Thickness of a film with (11-20) faces needed to reach a target electron affinity in GaAlN2 (P3m1)

At which thickness of a film with (11-20) faces does the electron affinity of GaAlN2 (P3m1) reach 3.66 eV, within 0.02 eV? This is answered here by calculations with LDA in VASP. For this question, results exist at 4.7, 6.2, 7.8 and 9.4 Å only.

The search starts at 6.2 Å, and the value there is 3.79 eV. This is too high, and with only one run it is not yet clear which way to go. A second run is therefore made at 7.8 Å, giving 3.74 eV.

The last step went the right way but not far enough, so the next run goes further, to 9.4 Å. It gives 3.66 eV. This meets the target within the tolerance, and the search stops after three runs.